**Target work function for ZrN (rock salt): search over the thickness of a film with (110) faces**

For ZrN (rock salt), the thickness of a film with (110) faces is to be found at which the work function comes to 3.022 eV, with a tolerance of 0.020 eV. The runs are done with PBEsol in GPAW 26.7.0. Runs may be carried out at 4.8, 6.4, 8.1 and 9.7 Å, and at no other settings.

The first run is made at 9.7 Å, and 2.786 eV is obtained.

Too low a value was returned by the first run, made at an extreme setting. This left settings on a single side, of which 8.1 Å was taken next. It gave 2.964 eV.

The search is continued in the same direction, to 6.4 Å. This gives 3.029 eV.

The result lies close enough to the target, and no further runs are needed. In total, three runs were made.